This search aimed to find, among 13 crystals of space group P4mm, one whose net spin moment per atom came within 0.060 μB of 0.972 μB. Each candidate was calculated in turn with PBE using FLEUR MaX-R8.1.

The table below lists the density of states near the Fermi level of the candidates, as obtained in earlier calculations.

```
candidate,DOS within 0.2 eV of the Fermi level (states/eV per atom)
HfFeCo3Ni3,0.80
FeCo3Ni3Pd,1.16
CrAlInCu,0.46
Fe3Co3Ni4,0.81
Co2NiAg,1.04
HfNbCr2N2,0.41
Al3CoNiIr,0.37
TiGaCoNi,0.69
AlCoRuGe,0.35
Al3CoPtRh,0.40
Fe2Co3Ag3,0.79
Fe2Co3Ni3,0.79
FeNi,0.75
```

In selecting candidates, I relied on the trend found earlier for crystals of space group P4mm: those with a higher density of states near the Fermi level mostly showed a larger net spin moment per atom. The calculation for CrAlInCu, the first candidate, gave 0.618 μB. Since the result was too low, the next candidate was chosen with a higher density of states near the Fermi level. This was TiGaCoNi (0.69 states/eV per atom), which gave 0.224 μB. The result for TiGaCoNi moved away from the target, against the rule of thumb, which showed that the density of states near the Fermi level was not all that mattered. The search was continued. As the result lay below the target, Co2NiAg was taken next for its higher density of states near the Fermi level of 1.04 states/eV per atom, and it gave 0.975 μB. This crystal met the target within the tolerance, which concluded the search after three runs.